ZnNiSb (half-Heusler): finding the strain along [111] under uniaxial stress that gives the wanted volume per atom

This page records a search for the strain along [111] under uniaxial stress that brings the volume per atom of ZnNiSb (half-Heusler) to 17.060 Å³ (tolerance 0.006 Å³), using PET-MAD-S 1.6 in UPET 0.3.1. I have 0, +0.5, +1 and +1.5 % to choose from when setting up runs, and nothing in between.

I started at +0.5 %, which gives 17.016 Å³.

The result so far is too low. Since stretching a crystal usually gives it more volume, I moved to +1 %, which gives 17.056 Å³.

The target of 17.060 Å³ is met within the tolerance, and the search stops.